At which biaxial strain in its plane does the film height of WMoO6 (single layer) reach 6.26 Å, within 0.01 Å? We answer this with calculations using PET-MAD-S 1.6 in UPET. Runs are available at -0.8, 0, +0.8 and +1.6 % and at no other settings.

The first run, at 0 %, gives 6.36 Å. That is too high. With one run we cannot yet tell which way to go, so we try +1.6 % next and get 6.26 Å. That result is close enough to 6.26 Å, and we can stop.